# Search over strain along [0001] under uniaxial stress for a target density in Ga2TeSe (P-3m1)

Calculations with PBE+D3(BJ) in GPAW serve to locate the strain along [0001] under uniaxial stress at which Ga2TeSe (P-3m1) reaches a density of 5.32 g/cm³, within 0.01 g/cm³. The available settings were limited to -3.6, -2.4, -1.2 and 0 %.

The first run, at 0 %, gives 5.27 g/cm³. So far the result is too low, and because stretching a crystal usually lowers its density, the search moves to -2.4 %. There the calculation gives 5.37 g/cm³.

Drawing a straight line through the last two results puts the target at about -1.2 %. Of the available settings, -1.2 % is nearest, and it gives 5.32 g/cm³. This meets the target of 5.32 g/cm³: at -1.2 %, the value is 5.32 g/cm³, after three runs.